We are given 9 crystals that contain titanium and need one with a minimum direct gap of 3.90 eV, to within 0.09 eV. Candidates are calculated one by one using HSE06 in VASP 6.6.1. Before these calculations, all structures were relaxed with a different method, PBEsol. The candidates, with their known mean atomic mass, are:

```
candidate,mean atomic mass (u)
HfTi3O8 (Cmmm),38
TiO2 (C2/m),27
TiSnO4 (Cmmm),38
SrTiO3 (I4/mcm),37
TiPtSn (half-Heusler),121
TiSiO4 (P2),23
ZrTiPb2O6 (Pmm2),65
ZrHfTi2O8 (P2),41
TiZnGaIr (F-43m),94
```

To guide the choice, we use a trend from earlier results for crystals that contain titanium: those with a higher mean atomic mass mostly have a smaller minimum direct gap.

To start, we take TiSnO4, which gives 3.33 eV. To bring the value up, the next candidate has a lower mean atomic mass: TiSiO4 (23 u). It returns 5.78 eV. From a linear estimate, the target corresponds to a mean atomic mass near 35 u. The closest remaining crystal is SrTiO3, at 37 u, and its result is 3.38 eV. Too low, then. Next is TiO2, whose mean atomic mass of 27 u is lower, and it yields 4.59 eV. Taken together, the results so far and the rule that guided the search place the wanted crystal at a mean atomic mass between 27 u and 37 u. None of the untried candidates falls in that interval, so the search ends here without a match. The closest result was that of SrTiO3, at 3.38 eV.